For Bi2Te2Se (R-3m), I searched for the biaxial strain in the (0001) plane that gives a minimum direct gap of 0.52 eV within 0.02 eV, using r2SCAN+rVV10 in VASP. Geometries come from an earlier relaxation with PBE+D3(BJ). Only -4.5, -3, -1.5 and 0 % can be run, and nothing in between.

At 0 % the result is 0.25 eV.

Result of the first run is too low, and it was taken at the outermost setting. The search therefore continues on the only side left, with −1.5 %, giving 0.38 eV.

Fitting a line through the last two results puts the target near −3.1 %. I ran the nearest setting, −3 %: 0.53 eV.

The target was 0.52 eV, and this result is within the tolerance, which ends the search.